# Target volume per atom in crystals of the CdI2 type

Goal: a volume per atom of 21.7 Å³, within 0.6 Å³, among 14 crystals of the CdI2 type. Method r2SCAN+rVV10, program VASP, one crystal per run.

Table of candidates with mean atomic mass, known in advance:

```
candidate	mean atomic mass (u)
CuBr2	74.45
NiO2	30.23
GeSe2	76.86
SiTe2	94.43
NiSe2	72.21
PtO2	75.69
MoS2	53.36
TiS2	37.33
FeBr2	71.88
SnSe2	92.22
ZrSe2	83.06
SiSe2	62.01
ZrS2	51.78
HfS2	80.87
```

Previous results for crystals of the CdI2 type: higher mean atomic mass, mostly larger volume per atom. Used to order the candidates. Began with SnSe2, which gives 26.3 Å³. Too high, so the search moves to a lower mean atomic mass. PtO2, with 75.69 u, gives 11.4 Å³. Linear estimate: mean atomic mass about 87.12 u. Closest remaining candidate ZrSe2 (83.06 u): 25.7 Å³. Linear estimate puts the mean atomic mass at about 81.00 u, so HfS2 (80.87 u) is next. It gives 22.2 Å³. This is the crystal sought. Search closed.